**Screening crystals that contain silicon by band gap**

Calculations with SCAN in GPAW search 8 crystals that contain silicon for a band gap of 6.133 eV, within 0.200 eV, one candidate at a time. Before these calculations, the crystal structures had been relaxed with PBE. The known mean atomic mass of the candidates is collected in the following table.

| candidate | structure | mean atomic mass (u) |
|---|---|---|
| WSiGe | I4mm | 94.9 |
| SiO2 | rutile | 20.0 |
| Pt2SiGe | Pmc2_1 | 122.7 |
| Si4Ge2Sn3C3 | Cm | 54.1 |
| SiO2 | I4_1/amd | 20.0 |
| SiO2 | P6_222 | 20.0 |
| Si7Ge5 | P3m1 | 46.6 |
| SiGeO4 | F-43m | 27.5 |

Among crystals that contain silicon, a higher mean atomic mass mostly goes with a smaller band gap, as earlier results show. The search uses this to pick candidates.

First in line is WSiGe, with a calculated band gap of 0.000 eV. Since the value is too low, the search moves to SiO2 (rutile), whose mean atomic mass is lower at 20.0 u. Its result is 5.959 eV. The search therefore ends with this crystal, after two runs.